# Density across crystals that contain tantalum: finding a suitable candidate

We look among 8 crystals that contain tantalum for one with a density of 8.311 g/cm³, to within 0.300 g/cm³. Each candidate is calculated separately with PBE in the unnamed plane-wave code.

For each candidate the mean atomic mass is known in advance. The values are as follows.

| candidate | structure | mean atomic mass (u) |
|---|---|---|
| ZrTaS3 | cubic perovskite | 74 |
| Zr2Ta3O2 | P6/mmm | 108 |
| TaAl3N4 | P4/mmm | 40 |
| Ta3Mo | P-4m2 | 160 |
| Ta9Al | C2/m | 166 |
| LaTa2 | cubic Laves | 167 |
| Ta2Sn3 | P4/mbm | 144 |
| TaSnO | P4/mmm | 105 |

We rely on a trend seen earlier for crystals that contain tantalum: where the mean atomic mass is higher, the density is mostly higher as well. This helps decide which candidate comes next. Starting with LaTa2, we obtain 11.930 g/cm³. Too high. We move to a crystal with a lower mean atomic mass, namely Zr2Ta3O2 (108 u), which gives 9.181 g/cm³. The last two results, joined by a straight line, indicate a mean atomic mass of about 89 u. The next candidate is therefore ZrTaS3, whose mean atomic mass of 74 u is closest, and the calculation gives 5.767 g/cm³. A straight line through the last two results suggests a mean atomic mass near 99 u. TaSnO, at 105 u, is the nearest remaining candidate and yields 8.237 g/cm³. That meets the requirement, and this crystal is the one the search was after. The search took four runs.